The question here is at which share of Ga replaced by Al the mean nearest-neighbour distance of Ga3InO6 (Cm) reaches 1.8282 Å, within 0.0020 Å. I answer it with calculations using PBEsol in VASP 6.6.1. The calculations can be set up at 0, 33.3, 66.7 and 100 %, and at no other settings.

Starting at 33.3 %, the calculation gives 1.8809 Å. Too high so far. Since a single run gives no direction, a second one follows at 100 %, with 1.8235 Å.

Between 33.3 % and 100 % the value passes the target, so 66.7 % is next. It gives 1.8281 Å. The result is within the tolerance, so no further runs are needed. The search took three runs in total. To reach exactly 1.8282 Å, the interpolation between runs suggests about 66.6 %.